### Which of the crystals that contain zirconium has the wanted density

Our search covers 8 crystals that contain zirconium. The target is a density of 13.4 g/cm³ with a tolerance of 0.2 g/cm³. Each step is one calculation with PBEsol in VASP. The mean atomic mass is already known for every candidate. It is listed below.

| candidate | structure | mean atomic mass (u) |
|---|---|---|
| ZrHf2SnO8 | Pmm2 | 57.9 |
| ZrW3Si4 | Pmm2 | 94.4 |
| ZrTa6C7 | C2/m | 90.1 |
| ZrTi2NbSi4 | Pmm2 | 49.0 |
| Zr3NbC4 | Pm-3m | 51.8 |
| ZrSiGe | F222 | 64.0 |
| Zr4Nb2C3N3 | P-3m1 | 52.4 |
| Zr6FeTeS | P-6 | 84.8 |

Among crystals that contain zirconium, a higher mean atomic mass has mostly gone with a higher density in earlier results. This helps us decide which candidate to try.

Our first calculation is for ZrHf2SnO8. The density is 8.7 g/cm³.

That is too low, so next we pick a crystal with a higher mean atomic mass: ZrTa6C7, at 90.1 u. It gives 13.4 g/cm³.

We are now within the tolerance, so this is the crystal the search was meant to find.